The thickness of a film with (111) faces at which the minimum direct gap of CdF2 (fluorite) reaches 3.62 eV, within 0.01 eV, is determined from revTPSS calculations performed with VASP. The crystal structures had been relaxed beforehand with r2SCAN. No settings other than 6.2, 9.3, 12.5 and 15.6 Å were available for the calculations.

An initial run at 15.6 Å yields 3.60 eV.
The value from the first run at an extreme setting was found to be too low, which left settings on one side only. 9.3 Å was taken next and gave 3.68 eV.
The results at 9.3 Å and 15.6 Å lie on either side of the target, so 12.5 Å is chosen next. It yields 3.63 eV.
The tolerance is therefore satisfied, and the search was completed after three runs.

The following table gives all runs described above, in the sequence in which they were carried out.

```
thickness (Å),minimum direct gap (eV)
15.6,3.60
9.3,3.68
12.5,3.63
```